To find the strain along [001] under uniaxial stress at which the volume per atom of Ag (bcc) comes to 16.821 Å³, give or take 0.001 Å³, I did a series of OFR2 runs in VASP 6.6.1. The only settings available for runs are 0, +1.2, +2.4 and +3.6 %.

The first run, at 0 %, gives 16.907 Å³.

Since the starting setting was already an extreme one and the result was too high, I could only move in one direction. The next run, with +2.4 %, gives 16.821 Å³. This meets the target of 16.821 Å³ within the tolerance, and I stopped after two runs.